# A search of crystals that contain indium for a given effective electron mass

The question to be answered is which of 11 crystals that contain indium has an effective electron mass of 0.213 mₑ, within 0.010 mₑ. The effective electron mass is calculated for one candidate at a time with r2SCAN in VASP 6.6.1.

For each candidate, the minimum direct gap has been calculated previously. These values are collected in the table.

| candidate | structure | minimum direct gap (eV) |
|---|---|---|
| Al3In2B3N8 | Pm | 2.38 |
| Ga2In3As5 | C2 | 0.35 |
| CaIn2O4 | spinel | 2.60 |
| YScIn2N4 | Cm | 1.72 |
| La2Sc2Ga2InN7 | Imm2 | 0.88 |
| AlGa3InSbAs4 | Cm | 0.55 |
| Al2InSb2As | Cm | 0.97 |
| AlIn3O6 | R3 | 2.51 |
| In6P5N | P31m | 0.35 |
| GaInCdS4 | P222 | 2.00 |
| KInBr2 | P-3m1 | 3.10 |

Earlier results for crystals that contain indium show a tendency for a larger minimum direct gap to go with a larger effective electron mass, and this tendency guides the search. The first candidate chosen is CaIn2O4. Its effective electron mass is calculated as 0.313 mₑ. Since the result exceeds the target, the next candidate should have a smaller minimum direct gap. Al3In2B3N8 is chosen (2.38 eV), and 0.330 mₑ is obtained. The result for Al3In2B3N8 has moved away from the target, contrary to the rule of thumb, so the minimum direct gap is evidently not all that matters. The search is nevertheless continued. As the result is too high, GaInCdS4 is taken next, its minimum direct gap of 2.00 eV being smaller. The calculation gives 0.217 mₑ. This crystal is therefore the one sought, and the search is ended.